Finding the pressure that gives SnAs (rock salt) a chosen Fermi velocity

For SnAs (rock salt), the Fermi velocity should reach 15.61 ×10⁵ m/s, within 0.03 ×10⁵ m/s. The pressure needed is found with PBEsol in GPAW. Calculations are available only at 0, 1, 2, 3 and 4 GPa.

A first run at 0 GPa yields 15.18 ×10⁵ m/s. Too low at the end of the range: the first run leaves only one side to search. Running 1 GPa next gives 15.33 ×10⁵ m/s. Through the last two results, a straight line meets the target at about 2.9 GPa, so the next run is at 3 GPa. It gives 15.61 ×10⁵ m/s. The search therefore ends, since the result is within the tolerance.